Task: find the biaxial strain in the (0001) plane at which the in-plane stress of Ni3N (P6_322) reaches −2.701 GPa, within 0.500 GPa. Calculations with PBE in Quantum ESPRESSO answer this. Runs are possible only at -2, -1, +1 and +2 %.

A first calculation at +1 % yields 2.501 GPa.

More stretching needs more tensile stress. As the value is too high, −1 % is the next setting to try. It gives −2.714 GPa.

The target is met within the tolerance, which ends the search.